The task is to find, among 10 sheets that contain hafnium, one with a minimum direct gap of 2.24 eV, within 0.06 eV. Candidates are calculated one by one with LDA in VASP.

The table lists the mean nearest-neighbour distance of each candidate from earlier calculations.

```
candidate	form	mean nearest-neighbour distance (Å)
ZrHfI2N2	single layer	2.4245
ZrHfSeS3	single layer	2.5335
ZrHf2Se3S3	single layer	2.5519
HfO2	single layer	2.0723
HfSeS	5 layers	2.5523
HfS2	single layer	2.5106
Hf4Se3S5	single layer	2.5368
HfSe2	3 layers	2.6364
Zr2HfSe6	single layer	2.6410
ZrHfN2Cl2	single layer	2.2981
```

Earlier results for sheets that contain hafnium show that a larger mean nearest-neighbour distance mostly goes with a smaller minimum direct gap. This guides the choice among these candidates.

Hf4Se3S5 is calculated first and gives 0.64 eV. Since the result is too low, the next choice is ZrHfN2Cl2, with a smaller mean nearest-neighbour distance of 2.2981 Å. The calculation gives 2.22 eV. Its result meets the target of 2.24 eV. This crystal is the answer.